Question: at which strain along [1-100] under uniaxial stress does the uniaxial stress of MoC (WC type) reach -12.413 GPa, within 1.000 GPa? We answer this with PBEsol calculations in VASP. Runs can be done at -2, -1, +1 and +2 % and nowhere else. Any answer has to come from one of these settings.

Run 1 is at +1 % and gives 5.831 GPa. So far the result is too high. From physics, more stretching needs more tensile stress. The next setting is chosen on the side this points to. -1 % gives -6.134 GPa. A straight line through the last two runs reaches the target at about -2.0 %. The nearest available setting is -2 %, which gives -12.344 GPa. That is close enough to -12.413 GPa. We stop after three runs.